Among 14 films that contain niobium, we want one whose work function is 3.41 eV, within 0.05 eV. The work function is calculated for each candidate in turn, with PBE in Quantum ESPRESSO 7.5. We already have the mean nearest-neighbour distance of every candidate from earlier calculations. The table sums it up.

| candidate | crystal structure | film | mean nearest-neighbour distance (Å) |
|---|---|---|---|
| Nb5VN3(010) | Cm | 18.2 Å | 2.084 |
| NbWSi4(010) | Cmmm | 8.0 Å | 2.548 |
| Nb2W3(110) | – | 11 Å, Nb at the surface | 2.753 |
| Ti3Nb(100) | I4/mmm | 8.0 Å | 2.729 |
| ZrHfNbN3(100) | P2_1/m | 16.7 Å | 2.179 |
| Nb3Te4(0001) | P6_3/m | 7.3 Å | 2.727 |
| NbV(010) | Cmmm | 13.9 Å | 2.652 |
| NbMo2(0001) | CdI2 type | 11.2 Å | 2.648 |
| NbP(11-20) | WC type | 10.0 Å | 2.503 |
| Nb2GeSe(100) | Imm2 | 5.2 Å | 2.573 |
| ZrTiNbN3(010) | Imm2 | 4.4 Å | 2.158 |
| TiNbB2(100) | Pmn2_1 | 7.7 Å | 2.047 |
| NbMo(010) | Cmmm | 13.8 Å | 2.750 |
| NbW2Mo2(010) | Cm | 9.0 Å | 2.679 |

For films that contain niobium, earlier results point to a trend: the mean nearest-neighbour distance and the work function mostly rise together. So a larger mean nearest-neighbour distance suggests a larger work function, and we pick accordingly.

Starting with NbMo(010), we get a work function of 4.49 eV.

That is too high, so we move to a crystal with a smaller mean nearest-neighbour distance: ZrTiNbN3(010), at 2.158 Å. It gives 2.73 eV.

Below target, so on to NbWSi4(010), where the mean nearest-neighbour distance is larger (2.548 Å). It gives 4.32 eV.

Too high. Next is ZrHfNbN3(100), whose mean nearest-neighbour distance is smaller at 2.179 Å, and it gives 4.23 eV.

Closing note on this search. The results so far, read together with the guiding rule, put the mean nearest-neighbour distance of the wanted crystal between 2.158 Å and 2.179 Å. Among the candidates not yet tried, none has a mean nearest-neighbour distance in that range. Nearest so far: 2.73 eV, for ZrTiNbN3(010).